Here the task is to pick, out of 12 crystals of two elements, one whose minimum direct gap is 3.333 eV, within 0.200 eV. Each candidate is run separately with revPBE in SIESTA 5.4.2. All calculations start from structures already relaxed with PBE.

Below is the mean atomic mass of each candidate, which is known in advance.

| candidate | structure | mean atomic mass (u) |
|---|---|---|
| Ta2O5 | Pmmn | 63 |
| HfO2 | P2_1/c | 70 |
| SiO2 | P3_221 | 20 |
| SiGe | P-6m2 | 50 |
| Si5Ge | P3m1 | 36 |
| Al2O3 | R-3c | 20 |
| Al2O3 | C2/m | 20 |
| HfO2 | P4_2/nmc | 70 |
| TiO2 | P3_221 | 27 |
| SnO2 | P3_221 | 50 |
| GeO2 | P3_221 | 35 |
| CoSb3 | Im-3 | 106 |

To pick the next candidate, it helps that earlier results for crystals of two elements show the minimum direct gap mostly falling as the mean atomic mass rises: a higher mean atomic mass tends to mean a smaller minimum direct gap.

Starting with Ta2O5, the result is 2.930 eV. The value falls short, so the choice falls on SiGe, which has a lower mean atomic mass of 50 u. It gives 0.259 eV. That moved away from the target for SiGe, so the rule based on mean atomic mass clearly has limits. Since the result is below the target, I picked Al2O3 (R-3c), with a lower mean atomic mass of 20 u, and got 5.778 eV. From a linear estimate, the target should be near a mean atomic mass of 33 u. Among the remaining crystals, GeO2 (35 u) is closest and gives 3.427 eV. With that, the search is over, since this crystal meets the target within tolerance.